# Finding the biaxial strain in the (0001) plane at which GaIn3Se2S2 (P3m1) reaches the wanted density

To see where the density of GaIn3Se2S2 (P3m1) comes to 5.127 g/cm³ within 0.010 g/cm³, I varied the biaxial strain in the (0001) plane and calculated each case with PET-OMat-S+D3(BJ) in UPET 0.3.1. Any run I do has to be at one of -3.6, -2.4, -1.2 and 0 %, as no other settings are possible.

I started at 0 % and got 4.956 g/cm³.

The last result was too low, and since stretching a crystal usually lowers its density, -1.2 % was the sensible next setting. That run gave 5.039 g/cm³.

A straight line through the last two runs reaches the target at about -2.5 %. The nearest setting I could use was -2.4 %, and it gave 5.125 g/cm³.

This is close enough to 5.127 g/cm³, and the search ended with that run.